### Screening crystals of four elements for a given estimated Vickers hardness

The aim is to find, among 11 crystals of four elements, one with an estimated Vickers hardness of 15 GPa to within 1 GPa. Each candidate is calculated in turn with PBEsol in VASP.

For each candidate, the bulk modulus is known from earlier calculations and is shown below.

| candidate | structure | bulk modulus (GPa) |
|---|---|---|
| Al7Sb2As2P3 | R3m | 70.15 |
| GaInBN3 | Imm2 | 206.11 |
| Ga3In2As2P3 | R3m | 69.52 |
| Al3Ga2As3P2 | Cm | 76.62 |
| Al2GaP2N | Cm | 109.47 |
| Al2InP2N | P3m1 | 96.09 |
| Al2In2As3P | Pmm2 | 66.71 |
| AlGa3PN3 | P3m1 | 146.00 |
| Al4Ga2Sb3P3 | Pm | 66.34 |
| B3SbAsP | Imm2 | 134.76 |
| Al2Ga3InN6 | P31m | 182.98 |

Among crystals of four elements, a higher bulk modulus has mostly gone with a higher estimated Vickers hardness in earlier results, and the search uses this as a guide. We begin with Al4Ga2Sb3P3, which gives 5 GPa. Since the value is below the target, we turn to Al2Ga3InN6, with a higher bulk modulus of 182.98 GPa. It returns 15 GPa. This crystal falls within the tolerance and is therefore the match. The search took two runs.